Search over the strain along [1-100] under uniaxial stress for Al2PN (R3m), target volume per atom 15.00 Å³, tolerance 0.01 Å³. Method r2SCAN, program unnamed. Settings that can be run are limited to -0.8, 0, +0.8 and +1.6 %.

Run 1, at 0 %, gives 15.02 Å³. Value too high at this point. Because stretching a crystal usually gives it more volume, the correction points toward −0.8 %. Run at −0.8 %: 14.96 Å³. Search ended without a match. The results for −0.8 % and 0 %, which are neighbouring settings, lie on either side of 15.00 Å³, both outside tolerance. 0 % is closest at 15.02 Å³. Interpolated setting for the target: about −0.27 %.